## Crystals that contain bismuth: search by minimum direct gap

We search 9 crystals that contain bismuth for a minimum direct gap of 0.74 eV within 0.07 eV, running LDA in GPAW for one candidate after another. The geometries used here were relaxed with r2SCAN+D3(BJ) in a separate step. The mean atomic mass of each candidate is already known:

\begin{tabular}{lrr}
\hline
candidate & structure & mean atomic mass (u) \\
\hline
BiBr3 & C2/m & 112.17 \\
BiSbS2I2 & Pmn2\_1 & 108.11 \\
Bi2Se2ICl & Pmn2\_1 & 123.04 \\
BiF5 & P6\_3/mmc & 50.66 \\
Bi2Sb4Te9 & Cm & 136.89 \\
AuBiCl4 & Cmmm & 91.29 \\
Bi2S3 & Pnnm & 102.83 \\
Bi6Te7Se2 & C2/m & 153.67 \\
Bi2As4Te8Se & Cm & 121.16 \\
\hline
\end{tabular}

In earlier results for crystals that contain bismuth, the minimum direct gap is mostly smaller where the mean atomic mass is higher. The search relies on this within these crystals. The search begins with BiF5, whose minimum direct gap is 2.19 eV. Above the target, so the search turns to a higher mean atomic mass. Bi2S3, at 102.83 u, yields 0.45 eV. Joining the last two results by a straight line gives a mean atomic mass of about 94.14 u. AuBiCl4, with 91.29 u, is nearest among those left and yields 0.75 eV. With this result, the sought crystal is found and the search is complete.